## Finding the share of I replaced by Br that gives Cd2I3Cl (single layer) a chosen band gap

At which share of I replaced by Br does the band gap of Cd2I3Cl (single layer) reach 3.0 eV, within 0.1 eV? Calculations with LDA in VASP 6.6.1 answer this. Runs can be made at 0, 33.3, 50, 83.3 and 100 % only.

The first run is made at 33.3 %. The result is 2.3 eV.

This is too low. One run does not show which way to go. A second run is made at 50 %. It gives 2.5 eV.

The direction was right, but the step was too short. A run at 100 % follows. The result is 3.3 eV.

A straight line through the last two runs reaches the target at about 81 %. The nearest available setting is 83.3 %. It gives 3.0 eV.

The value is within the tolerance of the target, so the search stopped.